InN (zinc blende): finding the thickness of a film with (110) faces that gives a chosen electron affinity

I looked for the thickness of a film with (110) faces at which the electron affinity of InN (zinc blende) hits 4.54 eV (tolerance 0.02 eV), using PBE in Quantum ESPRESSO 7.5. Runs are only available at 3.6, 5.4, 7.1 and 8.9 Å.

At 8.9 Å the result is 4.75 eV.

The value from the first run, at the edge of the available settings, is too high. That leaves one direction only, and 5.4 Å gives 4.55 eV. That meets the target of 4.54 eV within the tolerance, so no further runs are needed.